The aim is a minimum direct gap of 2.09 eV for ZrS3 (P2_1/m), within 0.01 eV, by changing the strain along [100] under uniaxial stress. Each setting was calculated with HSE06+D3, using VASP. One thing to be aware of is that the setting cannot be varied freely. Runs are possible at -2, -1, 0, +1 and +2 % and at no other values.

The first run, at −1 %, gives 2.06 eV.

This is below the target. With only one point it is not clear in which direction to move, so I tried +1 % next, which gives 2.02 eV.

From the last two runs, a linear estimate gives about −2.5 %. Taking the nearest available setting, −2 %, the result is 2.09 eV.

That is within the tolerance, so the search stops here.